# The biaxial strain in the (001) plane at which FeN (zinc blende) reaches a target strain normal to the plane

For FeN (zinc blende), we search for the biaxial strain in the (001) plane that gives a strain normal to the plane of 3.688 % within 0.300 %. The calculations use PBE in GPAW. Only the settings -2.4, -1.2, +1.2 and +2.4 % are open to calculation.

The first run, at +1.2 %, gives −1.675 %. So far the result is too low, and a crystal that is stretched in a plane usually gets thinner across it. The search therefore continues with −2.4 % and obtains 3.606 %. This lies within the tolerance of the target, so the search ends.